## Which share of Bi replaced by Sb gives AlBiO3 (R3c) the right gap between filled and empty levels

The question here is at which share of Bi replaced by Sb the gap between filled and empty levels of AlBiO3 (R3c) reaches 4.105 eV, within 0.008 eV. We'll answer it with TASK calculations in VASP. All structures had already been relaxed with HSE06 before these calculations. The runs are limited to 0, 7.14, 12.5 and 25 %, with nothing in between.

Starting at 7.14 %, we get 4.234 eV.

That's too high, and from one run we can't tell which way to go, so we try 25 %. It gives 4.081 eV.

The target lies between the results at 7.14 % and 25 %, so we try 12.5 %, which sits between them. It gives 4.123 eV.

Neither 12.5 % nor 25 % gets within the tolerance of the target, even though 4.105 eV falls between their results and there is no setting in between. Of the two, 12.5 % comes closest, at 4.123 eV. Drawing a line between them, we'd expect to reach the target near 17.9 %.

The table below lists every run described so far, in the order it was made.

| share replaced (%) | gap between filled and empty levels (eV) |
|---|---|
| 7.14 | 4.234 |
| 25 | 4.081 |
| 12.5 | 4.123 |